At which strain along [100] under uniaxial stress does the volume per atom of Zn2Cd3HgS6 (Cm) reach 23.588 Å³, within 0.010 Å³? Runs with r2SCAN in VASP answer this. Runs are restricted to -1.2, 0, +1.2 and +2.4 %, and the search is confined to these settings.

The first run, at -1.2 %, gives 23.386 Å³. It is known that stretching a crystal usually gives it more volume. Because the current value is too low, the next run used 0 % and obtained 23.471 Å³. The last two runs, joined by a straight line, point to about +1.7 %. At +1.2 %, the nearest available setting, the result is 23.544 Å³. A linear estimate puts the target at roughly +1.9 %, so the next run is at +2.4 %, the closest setting. It gives 23.618 Å³. Between the adjacent settings +1.2 % and +2.4 % the result crosses 23.588 Å³, but neither lands within the tolerance, so no available setting fits. The nearest result is 23.618 Å³, from +2.4 %. A straight line through both results meets the target at roughly +1.9 %.